This search finds the thickness of a film with (001) faces that gives HfC (rock salt) a mean nearest-neighbour distance of 2.2974 Å, within 0.0020 Å. Each run is a MACE-MPA-0 calculation in MACE. Calculations are available only at 4.7, 9.3, 14 and 18.6 Å.

A first calculation at 9.3 Å returns 2.2816 Å. Below the target, and with one run the way to go is unclear. The run at 18.6 Å gives 2.2975 Å. The value falls within the tolerance, and no further runs are needed.